Which pressure gives Zn3SnTe4 (P4/mmm) a lattice parameter a of 4.0814 Å, to within 0.0040 Å? Calculations with LDA in CP2K 2026.2 are used to find out. Consider only 0, 1, 2 and 4 GPa, since runs at any other setting are not possible here.

The run at 0 GPa returns 4.1207 Å. The value so far is too high. Since pressure usually shortens the lattice parameters, the next setting is 2 GPa. It gives 4.0789 Å. This lies within the tolerance, and the search ends.